# Finding the biaxial strain in the (001) plane at which SrPd2As2 (I4/mmm) reaches a target mean nearest-neighbour distance

Finding the biaxial strain in the (001) plane at which the mean nearest-neighbour distance of SrPd2As2 (I4/mmm) is 2.7259 Å, within 0.0005 Å, took several r2SCAN calculations in VASP 6.6.1, which I describe below. Bear in mind that the calculations can be set up at 0, +1, +2 and +3 % and at no other settings.

The first run, at 0 %, gave 2.7157 Å. The value so far was too low, and since stretching a crystal usually moves its atoms apart, the next setting had to lie on the side that corrects this. I chose +2 %, which gave 2.7246 Å. That step went the right way but not far enough, so I went further on to +3 %, which gave 2.7262 Å. Since this lies within the tolerance, the search was complete after three runs. Exactly 2.7259 Å would lie at about +2.81 %, going by an interpolation between the runs.